**A crystal with a chosen mean nearest-neighbour distance among crystals that contain scandium**

To identify which of 14 crystals that contain scandium has a mean nearest-neighbour distance of 2.99 Å within 0.06 Å, we calculate the candidates one at a time with rev-vdW-DF2 in VASP. Each candidate's mean atomic mass, known in advance, appears in the table below.

| candidate | mean atomic mass (u) |
|---|---|
| Sc2GeTe (R-3m) | 72.5 |
| ScB7N8 (Imm2) | 14.5 |
| ScGe2SbSe5 (P3m1) | 78.5 |
| ScBN2 (P-6m2) | 20.9 |
| ScB3N4 (Pmm2) | 16.7 |
| ScSnBiTe4 (R3m) | 126.1 |
| ScZnTlC2 (P-4m2) | 67.7 |
| ScInSbI (P-6m2) | 102.1 |
| Sc2GeSnTe5 (R3m) | 102.1 |
| Sc3InN (Pm-3m) | 52.7 |
| KScO2 (R-3m) | 29.0 |
| ScGa2B3As6 (P3m1) | 55.5 |
| Sc4GeTe7 (P-3m1) | 95.5 |
| Sc2GeTe3Se (R3m) | 89.2 |

Earlier results for crystals that contain scandium show that those with a higher mean atomic mass mostly have a larger mean nearest-neighbour distance, and this trend guides the choice among the candidates. A first calculation for ScBN2 gives 1.83 Å. Being below the target, this points to a crystal with a higher mean atomic mass, and ScInSbI, at 102.1 u, yields 2.93 Å. This crystal meets the requirement, and no further candidates need checking.